Finding the share of Zn replaced by Cd that gives a target lattice parameter c for Zn3WN4 (Pmn2_1)

Target: lattice parameter c of Zn3WN4 (Pmn2_1) equal to 5.655 Å within 0.020 Å, varying share of Zn replaced by Cd. Method PET-OMat-S, code UPET. Only 0, 16.7, 66.7, 83.3 and 100 % can be run, and nothing in between.

I began at 16.7 % and got 5.440 Å. Below the target, and one run cannot tell which way to move. At 0 %: 5.366 Å. A straight-line estimate through the last two runs gives about 65 %. Running the nearest setting, 66.7 %, yields 5.659 Å. This meets the target within the tolerance. Total: three runs.